Among 13 crystals that contain arsenic, one with a density of 5.47 g/cm³ (tolerance 0.10 g/cm³) is sought. Each candidate is calculated in turn at the rev-vdW-DF2 level in Quantum ESPRESSO 7.5. The table below gives the mean atomic mass for each candidate.

```
candidate          mean atomic mass (u)
AsF5 (I4/m)                          28
BAs (P-6m2)                          43
InB5As6 (Amm2)                       52
LiAsO2 (P4mm)                        28
Al2B2AsN3 (Pmm2)                     24
Sn2AsBr (Pmn2_1)                     98
GaB5As2N4 (P3m1)                     27
As2Se3 (C2/m)                        77
AlInAs2 (P-4m2)                      73
AlBAs2 (P-62m)                       47
MoAsI (P-6m2)                        99
Ge2SbAsTe5 (P3m1)                   109
SnPbAsP (R3m)                       108
```

In earlier results for crystals that contain arsenic, mean atomic mass and density mostly increase together. Candidates are chosen accordingly.

For AlBAs2, the first candidate, the calculated density is 3.74 g/cm³.

Below target. Next is Sn2AsBr, with a higher mean atomic mass (98 u). Result: 5.54 g/cm³.

This meets the target of 5.47 g/cm³, so the search ends with this crystal after two runs.